Our goal here: a density of 6.41 g/cm³ for NiAgAsBr (R3m), within 0.03 g/cm³, by choosing the right pressure. All runs are done with MACE-MPA-0 in MACE. Calculations are limited to this set: 0, 1.5, 3, 4.5 and 6 GPa.

We start at 4.5 GPa and get 6.92 g/cm³. The result so far is too high. Since pressure raises the density, the next run uses 1.5 GPa, which gives 6.62 g/cm³.

From the last two runs, a linear estimate puts the target at roughly -0.6 GPa. We run at 0 GPa, as close as we can get, and obtain 6.42 g/cm³. This is within the tolerance of the target, so the search stops here.

The following table gives each run mentioned so far, in the order in which it was made.

| pressure (GPa) | density (g/cm³) |
|---|---|
| 4.5 | 6.92 |
| 1.5 | 6.62 |
| 0 | 6.42 |